For GeSn (zinc blende), the thickness of a hydrogen-capped film with (110) faces is varied until the electron affinity is within 0.1 eV of 3.5 eV. All runs use PBE in CP2K. The data set contains runs at 4.4, 6.6, 8.8 and 11 Å and at no other settings.

Run 1: 11 Å, result 3.9 eV. 8.8 Å is run second. The first run used an extreme setting and gave too high a value, which leaves only settings on one side. The value for 8.8 Å is 3.7 eV. Continuing in the same direction, the run at 6.6 Å gives 3.5 eV. That lies within the tolerance, so no further runs are made.